YbMnCrBi2 (P3m1): biaxial strain in the (0001) plane required for a target mean nearest-neighbour distance

The task is to find the biaxial strain in the (0001) plane that brings the mean nearest-neighbour distance of YbMnCrBi2 (P3m1) to 2.875 Å, within 0.001 Å, with PBE calculations in VASP. Runs could be performed at 0, +1, +2 and +3 % and at no other settings.

At 0 %, the first run yields 2.863 Å. The value so far is too low. Since stretching a crystal usually moves its atoms apart, the next setting is +1 %, which gives 2.867 Å. A linear estimate from the last two runs puts the target near +3.0 %. The closest setting available is +3 %, which gives 2.876 Å. The result meets the target of 2.875 Å within the tolerance, so the search stops here.